This section determines the pressure required for Ba2TiPbO6 (P4/mmm) to reach a lattice parameter a of 4.1780 Å within 0.0050 Å. All runs were performed in MACE at the MACE-MPA-0 level. The runs are restricted to the settings 0, 2.5, 5 and 10 GPa.

At 0 GPa, the first calculation yielded 4.2072 Å.
Because pressure usually shortens the lattice parameters, a result that is too high indicates on which side the next setting lies. 2.5 GPa was therefore run, giving 4.1797 Å.
The target of 4.1780 Å is thereby met within the tolerance, and the search was stopped.